The biaxial strain in the (0001) plane at which ZrHfSnSe6 (P3m1) reaches a target density

For ZrHfSnSe6 (P3m1), we search for the biaxial strain in the (0001) plane that gives a density of 6.490 g/cm³ within 0.010 g/cm³. The calculations use PET-OMat-S+D3(BJ) in UPET. The available settings are -1, 0, +1 and +2 %, and no others.

We start at 0 % and obtain 6.402 g/cm³.
The current result is too low. It is known that stretching a crystal usually lowers its density. The search accordingly steps to -1 %, where the value becomes 6.497 g/cm³.
The value falls within the tolerance, and the search concludes here.